For Nb3WS8 (P-6m2), we search for the biaxial strain in the (0001) plane that gives a density of 5.24 g/cm³, within 0.01 g/cm³. Each run uses PBE+D3(BJ) in VASP. Only -1, 0, +1 and +2 % are available as settings for the runs.

Our first run uses 0 % and returns 5.42 g/cm³. The current value is too high. Physics tells us that stretching a crystal usually lowers its density. On that basis we pick +1 % next and get 5.33 g/cm³.

A straight line through the last two points meets the target at roughly +2.0 %. At +2 %, the nearest setting, we get 5.24 g/cm³. That is within the tolerance, so no further runs are needed.

The following table collects the runs described above in the order in which they were carried out.

```
strain (%)	density (g/cm³)
0	5.42
1	5.33
2	5.24
```